# Screening crystals that contain selenium for a target minimum direct gap

This search covers 11 crystals that contain selenium. The target minimum direct gap is 4.071 eV, with a tolerance of 0.040 eV. One candidate at a time is calculated with rev-vdW-DF2, using VASP. Earlier calculations give the mean nearest-neighbour distance of each candidate. The table lists them.

| candidate | mean nearest-neighbour distance (Å) |
|---|---|
| BeSe (P-3m1) | 2.23 |
| Hf4SeS7 (P3m1) | 2.55 |
| Ga4TeSe2S (Cm) | 2.55 |
| SeSI4 (Cmmm) | 2.77 |
| GeSnSe2 (Pmn2_1) | 2.68 |
| Ge4SeS3 (Imm2) | 2.42 |
| In2SeS (P-6m2) | 2.61 |
| W4TeSe3S4 (Pm) | 2.48 |
| GePSe3 (C2/m) | 2.35 |
| Sn8TeSe5S2 (Pm) | 2.76 |
| CdSe (zinc blende) | 2.66 |

Within crystals that contain selenium, crystals with a larger mean nearest-neighbour distance mostly show a smaller minimum direct gap. This comes from earlier results. It guides which candidate we try. The search begins with W4TeSe3S4, which gives 1.144 eV. This is below the target. A smaller mean nearest-neighbour distance should help. BeSe has a mean nearest-neighbour distance of 2.23 Å, and its result is 4.093 eV. The result lies within the tolerance. So this is the crystal sought.